Which of 11 crystals of space group F-43m has a formation energy of -2.4984 eV/atom within 0.0900 eV/atom? To answer this, candidates were calculated one after another using optB88-vdW as implemented in CP2K 2026.2.

For reference, the values of volume per atom obtained in earlier calculations are summarised below for all candidates.

| candidate | volume per atom (Å³) |
|---|---|
| CsNaYTlCl6 | 30.023 |
| TaNb5 | 18.950 |
| Ga5CuSe8 | 22.858 |
| KNbCl6 | 29.093 |
| Al5CuSe8 | 21.640 |
| MgGaAgPt | 16.852 |
| TiAlIrW | 14.975 |
| In5CuSe8 | 26.767 |
| CsRbNaYCl6 | 30.262 |
| TiAlRuW | 14.957 |
| CsKNaYCl6 | 30.085 |

The choice of the next candidate draws on earlier results for crystals of space group F-43m, in which a larger volume per atom was mostly accompanied by a lower formation energy.

1. We began with CsNaYTlCl6, obtaining a formation energy of -2.2115 eV/atom.
2. As the result exceeds the target, we turned to CsRbNaYCl6, whose volume per atom is larger (30.262 Å³). The calculated value is -2.4393 eV/atom.

This crystal is therefore the one sought, and the search ends here.